### Search over biaxial strain in the (0001) plane for a target band gap in CdPSe3 (R-3)

For CdPSe3 (R-3), we searched for the biaxial strain in the (0001) plane at which the band gap equals 1.000 eV to within 0.020 eV, using LDA as implemented in GPAW 26.7.0. We did not relax the structures again. They had already been relaxed with r2SCAN+D3(BJ). Runs could be performed only at -2, -1, 0, +1 and +2 %.

The first run, at 0 %, gives 0.949 eV.

The result is too low, but with only one point the direction of change is unknown. A second run at -2 % gives 1.131 eV.

The linear estimate based on the last two runs is about -0.6 %. At -1 %, the nearest setting available, the result is 1.044 eV.

Settings -1 % and 0 % are adjacent, and their results enclose the target of 1.000 eV. Neither is close enough, however. The best available choice is -1 %, which gives 1.044 eV. Drawing a straight line between the two results, one would expect the target near -0.5 %.